# Selecting crystals of space group I4/mmm by density

Calculations with LDA in Quantum ESPRESSO, done one candidate at a time, are used to find which of 14 crystals of space group I4/mmm has a density of 12.329 g/cm³ within 0.400 g/cm³.

Each candidate's mean atomic mass, known beforehand, is given in the following table.

\begin{tabular}{lr}
\hline
candidate & mean atomic mass (u) \\
\hline
ScAg2 & 86.90 \\
CuO & 39.77 \\
Nb2W & 123.22 \\
Al & 26.98 \\
YRu2P2 & 70.60 \\
Nb2S5 & 49.44 \\
ScCu2 & 57.35 \\
ScAu2 & 146.30 \\
La2Zr3Ag2O10 & 54.54 \\
TiGe3 & 66.44 \\
Ba4Hf2TiPbO12 & 67.67 \\
NbAl3 & 43.46 \\
NbPd3 & 103.04 \\
YPd2Si2 & 71.58 \\
\hline
\end{tabular}

In earlier results for crystals of space group I4/mmm, crystals whose mean atomic mass is higher mostly had a higher density. The search follows this rule within the family. Starting with ScCu2 gives 6.846 g/cm³. The value is below the target. A candidate with a higher mean atomic mass, NbPd3 at 103.04 u, gives 11.686 g/cm³. Joining the two latest results by a straight line points to a mean atomic mass of roughly 109.11 u. Nb2W, with 123.22 u, is nearest among those left and yields 12.427 g/cm³. That value meets the target of 12.329 g/cm³, so this crystal is the one looked for.